Crystals that contain magnesium: selection by Debye temperature

This section searches 14 crystals that contain magnesium for a crystal with a Debye temperature of 567.7 K, allowing a deviation of 10.0 K. Calculations with MACE-MPA-0 in MACE are carried out for one candidate after another.

For each candidate, the mean nearest-neighbour distance has already been calculated. These values are given in the table that follows.

| candidate | mean nearest-neighbour distance (Å) |
|---|---|
| Mg2ZnHgS4 (I-42m) | 2.422 |
| LiMgOs2O6 (R32) | 1.955 |
| MgSiN2 (P3m1) | 1.792 |
| MgZnCd2SO3 (Pm) | 2.112 |
| MgTa2O6 (C2/m) | 1.905 |
| MgZn4CdO6 (P2/m) | 2.164 |
| MgSc2O4 (R3m) | 2.037 |
| Mg2ZnCdSeS3 (Amm2) | 2.468 |
| Mg3AlGaO6 (R3m) | 1.962 |
| MgZnSe2 (P6_3mc) | 2.520 |
| Ba2MgAs2 (Cmc2_1) | 2.957 |
| Mg4CdS5 (R3m) | 2.479 |
| Mg2ZrHfO6 (R3) | 2.056 |
| CaMgS2 (R-3m) | 2.699 |

Earlier results for crystals that contain magnesium show that those with a larger mean nearest-neighbour distance mostly have a lower Debye temperature. This guides the choice of candidates. Starting with Mg3AlGaO6, the search obtains a Debye temperature of 515.8 K. The result lies below the target, so the search turns to MgSiN2, whose mean nearest-neighbour distance of 1.792 Å is smaller. Its calculated value is 569.6 K. This crystal meets the target of 567.7 K within the tolerance, and the search ends after two runs.